**How the biaxial strain in its plane controls the minimum direct gap of PtS2 (single layer)**

The task is to find the biaxial strain in its plane at which PtS2 (single layer) has a minimum direct gap of 1.67 eV, to within 0.02 eV, using calculations with PBE in GPAW. You are limited to the settings 0, +1.2, +2.4 and +4.8 %, and no runs can be made at values in between.

We begin with a run at 0 %, which gives 1.86 eV. Since the first run already sat at an end of the range and came out too high, the search can only move the other way. +2.4 % gives 1.67 eV. Since the value now falls within the tolerance, no further runs are needed, and the search finishes after two runs.